## Determination of the biaxial strain in the (0001) plane that yields a prescribed mean nearest-neighbour distance in WMoTeSe3 (P3m1)

Calculations with PBE+D3(BJ) in VASP are used to find the biaxial strain in the (0001) plane for which WMoTeSe3 (P3m1) attains a mean nearest-neighbour distance of 2.573 Å, to within 0.001 Å. The settings considered here are restricted to -1, 0, +1 and +2 %.

The search is begun at +2 %, where 2.580 Å is found. It is known that stretching a crystal usually moves its atoms apart. With the current value too high, the calculation was therefore repeated at 0 %, which yielded 2.567 Å. A linear estimate from the last two runs places the target near +0.9 %. The closest setting available is +1 %, and it yields 2.573 Å. The result is therefore sufficiently close to the target of 2.573 Å, and no further runs were needed.